**Finding the strain along [010] under uniaxial stress that gives PtIr3Si3Ge (Pm) the density I want**

To find the strain along [010] under uniaxial stress at which PtIr3Si3Ge (Pm) has a density of 13.11 g/cm³ (within 0.01 g/cm³), I ran a series of PBEsol calculations with VASP. Only 0, +0.8, +1.6 and +2.4 % are available as settings for the runs.

At +2.4 %, the first result is 13.07 g/cm³. The value so far is too low, and since stretching a crystal usually lowers its density, the next setting to try is +1.6 %, which gives 13.11 g/cm³. This is close enough to the target of 13.11 g/cm³, and the search ends after two runs.